## Search among crystals of space group Cm that contain oxygen for a set band gap

Which of 9 crystals of space group Cm that contain oxygen has a band gap of 1.324 eV, to within 0.060 eV? Each candidate is calculated in turn with rVV10 in VASP. Earlier calculations give the following formation energy for the candidates:

```
candidate  formation energy (eV/atom)
GeSn3O4                         -1.30
Zn5Ge3O8                        -1.23
Cd5Ge3O8                        -1.03
GePb3O4                         -1.24
CdSnO2                          -1.22
GeSnO2                          -1.26
Cu3GeO4                         -0.74
CuSnO2                          -0.96
SnPbO2                          -1.29
```

In earlier results for crystals of space group Cm that contain oxygen, those with a higher formation energy have mostly had a smaller band gap. This trend, which holds for crystals of space group Cm that contain oxygen, is used to guide the choice.

The first calculation, for Cu3GeO4, gives a band gap of 0.000 eV. Too low, so Cd5Ge3O8 is chosen next for its lower formation energy of -1.03 eV/atom. Its result is 0.000 eV. As the result is too low, the search moves to a lower formation energy, choosing SnPbO2 (-1.29 eV/atom). This gives 1.381 eV. This crystal is therefore the one that was looked for, and no further candidates need checking.